**Searching crystals of 5 elements for a crystal with the band gap I need**

The question is which of 12 crystals of 5 elements has a band gap of 2.447 eV, within 0.100 eV. The band gap is calculated for one candidate at a time with PBEsol in VASP.

Here are the values of mean nearest-neighbour distance for the candidates, all from earlier calculations:

```
candidate              mean nearest-neighbour distance (Å)
Cs2Mg2I3Br2Cl (Pm)                                  2.9109
BaNaHfNbO6 (F-43m)                                  2.1702
Li2SeC2SN2 (P1)                                     1.4987
Hf4Ti2SiGeO16 (P-4m2)                               1.8018
Li4ZrTiSi2O10 (P4mm)                                1.7718
Lu2AlGaS5O (Cm)                                     2.2833
Ag2HgSnSe2S2 (Cm)                                   2.4998
ZnHgSnSe3S (P1)                                     2.4303
BaSrZrSnO6 (P4/nmm)                                 2.2228
ZrHfSnPbO6 (F-43m)                                  2.2242
KLaSiCO6 (Pmn2_1)                                   1.6629
ScAlGa3InN6 (R3)                                    1.9478
```

In earlier results for crystals of 5 elements, those with a larger mean nearest-neighbour distance have mostly had a smaller band gap, and this guides the choice here. Hf4Ti2SiGeO16 was calculated first and gives a band gap of 3.849 eV. As the result lies above the target, the search continues with BaSrZrSnO6, where the mean nearest-neighbour distance is larger at 2.2228 Å, and obtains 2.491 eV. That matches the target of 2.447 eV, and the search ends after two runs.